At what strain along [1-100] under uniaxial stress is the maximum zone-centre phonon frequency without LO shift of SiC (P6_3mc) equal to 899 cm⁻¹, within 1 cm⁻¹? We answer with PBEsol runs in GPAW 26.7.0. Only the settings 0, +0.8, +1.6 and +2.4 % can be used for runs.

A first run at 0 % yields 908 cm⁻¹. An end setting was used first and its value is too high. Only one side is left to search, and +0.8 % comes next, with 905 cm⁻¹.

A linear estimate gives about +2.40 %. The nearest setting that can be run is +2.4 %. It gives 899 cm⁻¹. The result meets the target 899 cm⁻¹ within the tolerance, so no further run is needed.